## Finding the number of layers at which HfSe2 (P6_3/mmc) reaches a chosen electron affinity

Calculations with PBE+D3(BJ) in VASP 6.6.1 are used to find out which number of layers brings the electron affinity of HfSe2 (P6_3/mmc) to 5.618 eV, to within 0.009 eV. No settings other than 1, 2, 3 and 4 layers can be used in the calculations.

A first run is made at 1 layer, and it gives 5.462 eV. Since the first result was too low and it came from the setting at the very end of the range, the search had to move in the only direction left. This led to 2 layers, which gave 5.561 eV. This moved in the right direction, but not by enough. A run further on, at 3 layers, gives 5.612 eV. The result is within the tolerance, so the search is complete after three runs.